Calculations with SevenNet-l3i5 in SevenNet 0.13.0 were used to determine the share of S replaced by Te at which HfSO5 (Pnma) attains a volume per atom of 16.5 Å³, within 0.2 Å³. Within this study, runs can be made at 0, 25, 50, 75 and 100 % and at no other setting.

Our initial setting of 0 % gives 16.0 Å³. 25 % was tried next, because the first run, made at the end of the range of settings, gave a value that was too low and left candidates on one side only. It gave 16.5 Å³. The result agrees with the target of 16.5 Å³ within the tolerance, so the search stopped here.